The density was to come to 5.5 g/cm³, within 0.3 g/cm³, for one of 11 crystals that contain titanium. The candidates were calculated singly with PBE in the unnamed plane-wave code.

The candidates, with their mean atomic mass as already known:

| candidate | structure | mean atomic mass (u) |
|---|---|---|
| Ti2Os | I4_1/amd | 95.3 |
| TiHg2 | cubic Laves | 149.7 |
| NaTi2 | P4/nmm | 39.6 |
| Ti2H | Pmmm | 32.2 |
| TiH5 | P-3m1 | 8.8 |
| Ti2WC3 | P-3m1 | 52.6 |
| TiMoBC2 | P6mm | 35.7 |
| Yb2Ti | I4/mmm | 131.3 |
| HfTi4Si | P4/mmm | 66.3 |
| Ti4Mo | R-3m | 57.5 |
| Ti4Bi2Te | P6/mmm | 105.3 |

Among crystals that contain titanium, earlier results had shown that the density was mostly higher where the mean atomic mass was higher. The candidates were picked with this in mind. For Ti4Bi2Te, the first candidate, the density came out as 8.3 g/cm³. The value was above the target. A lower mean atomic mass was needed, and HfTi4Si, at 66.3 u, gave 5.7 g/cm³. The crystal sought had been found, after two runs.